The task is to find which of 9 crystals that contain niobium has a Debye temperature of 340.91 K, to within 20.00 K. The Debye temperature is calculated for one candidate at a time with r2SCAN in the unnamed plane-wave code. The following table gives the known mean atomic mass for every candidate.

| candidate | mean atomic mass (u) |
|---|---|
| ZrNbMo2 (Heusler) | 94.01 |
| Nb5Cr4W (P4/mmm) | 85.64 |
| NbWSi3Ge (P4mm) | 72.27 |
| ScNbO4 (P2/c) | 33.64 |
| Ta2NbCN2 (Amm2) | 82.47 |
| HfNbB4 (P6/mmm) | 52.44 |
| TiNbRhMo (F-43m) | 84.91 |
| NbMoN2 (Imm2) | 54.22 |
| Nb5Se4 (I4/m) | 86.71 |

Past results for crystals that contain niobium suggest that a higher mean atomic mass mostly means a lower Debye temperature, and this is used to guide the search. Starting with ScNbO4, the Debye temperature comes out at 559.92 K. Since the value is too high, the search moves to a higher mean atomic mass and takes NbMoN2 (54.22 u), which yields 749.59 K. The result for NbMoN2 moved away from the target, contrary to the rule of thumb, so the mean atomic mass is not the only factor at work. Being too high, this points towards a higher mean atomic mass. The candidate ZrNbMo2, with a mean atomic mass of 94.01 u, gives 248.56 K. From the last two results, a linear estimate puts the target at a mean atomic mass of roughly 86.68 u. Among those left, Nb5Se4 is nearest with 86.71 u. It yielded 335.04 K. This is the crystal sought, and the search ends after four runs.